For In2Au (antifluorite), we search for the biaxial strain in the (001) plane that brings the mean nearest-neighbour distance to 2.8436 Å, allowing a deviation of 0.0008 Å. All runs use r2SCAN in the unnamed code. Only the following settings are available for runs: -0.8, 0, +0.8 and +1.6 %.

We begin at 0 % and obtain 2.8472 Å.

At this stage the value is too high. Physics helps with the next step: stretching a crystal usually moves its atoms apart. We therefore choose -0.8 %, which gives 2.8435 Å. This result is close enough to the target of 2.8436 Å, and we stop here after two runs.